Data on SrTe (rock salt): pressure and the resulting band gap

The band gap of SrTe (rock salt) is to be brought to 2.34 eV, within 0.01 eV, by adjusting the pressure. Each setting is calculated with HSE06 using VASP 6.6.1. All crystal structures were relaxed beforehand with PBEsol. Calculations are available only at the following settings: 0, 0.5, 1 and 2 GPa.

The search begins at 0 GPa, which gives 2.38 eV.

With the first value too high at an end of the available range, all remaining settings lie on one side of it. Next comes 0.5 GPa, at which the result is 2.34 eV.

As this falls within the tolerance, the search is complete.